At which biaxial strain in the (10-10) plane does LaGaIn (P-6m2) have a volume per atom of 26.17 Å³? We accept a deviation of 0.06 Å³. The calculations use PBEsol in GPAW. The available settings are -1.5, -0.75, 0, +0.75 and +1.5 %. No other values can be used.

The first run is at 0 %. It gives 25.71 Å³. With +1.5 % we get 26.27 Å³. We chose this setting because the last value was too low and stretching a crystal usually gives it more volume. The target lies between the results at 0 % and +1.5 %. So we try +0.75 %, which lies between them. The result is 25.98 Å³. We stop here. The target of 26.17 Å³ lies between the values from +0.75 % and +1.5 %, and no setting lies between them. Both values are outside the tolerance. +1.5 % comes closest with 26.27 Å³. Interpolation gives an estimate of about +1.24 %.